The task was to find the thickness of a film with (111) faces at which the surface energy of ScIn3 (Cu3Au type) reached 0.784 J/m², within 0.006 J/m². This was answered with calculations using PBEsol in FLEUR. Runs were limited to 5.1, 7.7, 10.3 and 12.9 Å, and the answer was sought among these settings only.

The first run, at 5.1 Å, gave 0.841 J/m².

The first result, obtained at the end of the available range, was too high. Only one direction was left to search, and 7.7 Å was tried next. It gave 0.784 J/m². This met the requirement, and no further runs were made.